# A survey of crystals of space group R-3m in pursuit of a target band gap

Among 10 crystals of space group R-3m, the search is for a crystal with a band gap of 8.45 eV, allowing 0.30 eV. Each candidate's band gap is computed in turn with GLLB-SC in GPAW. The atomic positions and cell shapes come from a prior relaxation at the PBE level. The table below gives the known mean atomic mass of every candidate.

```
candidate  mean atomic mass (u)
KNaF2                        25
MgZnO2                       30
K4BeP2                       32
Al4C3                        21
KBiO2                        70
ScGaN2                       36
Ge2TeSe                      88
B6As                         20
PtSn3S8                      67
ZrSiO4                       31
```

Among crystals of space group R-3m, previous calculations indicate that a higher mean atomic mass usually goes with a smaller band gap. This trend informs which candidate to examine next.

Beginning with KNaF2, the band gap is found to be 12.05 eV. The result exceeds the target, and the search turns to a higher mean atomic mass. The choice is ScGaN2, at 36 u, which yields 3.23 eV. The target should lie near a mean atomic mass of 29 u, by a straight line through the last two results. MgZnO2 has 30 u, the nearest value left. The calculation gives 4.60 eV. After three runs, the search closes without a match. Taken together with the rule that guided it, the results point to a crystal whose mean atomic mass lies between 25 u and 30 u, yet none of the remaining candidates falls in that range. The nearest result was that of KNaF2, at 12.05 eV.